Selection of a crystal by Fermi velocity among crystals with the rock-salt structure

Among 12 crystals with the rock-salt structure, one with a Fermi velocity of 4.8 ×10⁵ m/s (tolerance 0.3 ×10⁵ m/s) is sought. Each candidate is calculated in turn at the MS2 level in GPAW. Geometry relaxation had been carried out with PBE and was not repeated here. The table below gives the mean atomic mass for each candidate.

| candidate | mean atomic mass (u) |
|---|---|
| SiSn | 73.40 |
| LaTe | 133.25 |
| CuO | 39.77 |
| LaS | 85.48 |
| PtSi | 111.58 |
| TiN | 30.94 |
| VC | 31.48 |
| VH | 25.98 |
| CoO | 37.47 |
| LaSe | 108.94 |
| BiS | 120.52 |
| VN | 32.47 |

Earlier results show that Fermi velocities of crystals with the rock-salt structure mostly rise with their mean atomic masses. The choice of candidates follows this.

1. The first candidate is LaSe. Its Fermi velocity comes out as 7.0 ×10⁵ m/s.
2. Too high. Moving to a lower mean atomic mass, the next run is LaS (mean atomic mass 85.48 u), with a result of 7.3 ×10⁵ m/s.
3. The result for LaS does not follow the trend in mean atomic mass. The search is continued with this in mind. Since the value is above the target, CoO is chosen next for its lower mean atomic mass of 37.47 u. It yields 1.2 ×10⁵ m/s.
4. From a straight line through the two most recent results, the target lies at a mean atomic mass of about 65.80 u. The next run is therefore SiSn (mean atomic mass 73.40 u), giving 12.7 ×10⁵ m/s.
5. The linear estimate is a mean atomic mass of about 48.72 u. Among the candidates not yet calculated, CuO is closest with 39.77 u. It gives 4.6 ×10⁵ m/s.

This crystal is the one sought, and the search ends.